# Selecting among crystals of space group P4/mmm by elastic constant C12

Using MACE-MPA-0 in MACE 0.3.16, we calculate the elastic constant C12 of 9 crystals of space group P4/mmm one by one until a value of 64.96 GPa, within 6.00 GPa, is found.

For each candidate, the volume per atom from earlier calculations is given below.

```
candidate	volume per atom (Å³)
Co2AgW	13.380
NbAl5Co4	12.556
TiNbPC	12.822
Mg2Cd2SO3	13.996
In2CO	13.695
Y2ZnRh	21.529
Ti2NbRu3	15.039
Hf2TaNbC4	11.891
EuHfSO2	17.311
```

For crystals of space group P4/mmm, earlier results indicate that the elastic constant C12 is mostly lower where the volume per atom is larger. This trend guides the search.

1. NbAl5Co4 is calculated first and gives an elastic constant C12 of 130.32 GPa.
2. The value is too high. We therefore turn to EuHfSO2, whose volume per atom is larger at 17.311 Å³, and obtain 93.19 GPa.
3. The linear estimate from the last two results places the target near a volume per atom of 20.926 Å³. The closest remaining candidate is Y2ZnRh, at 21.529 Å³, which yields 62.00 GPa.

This crystal meets the target, and no further candidates are examined.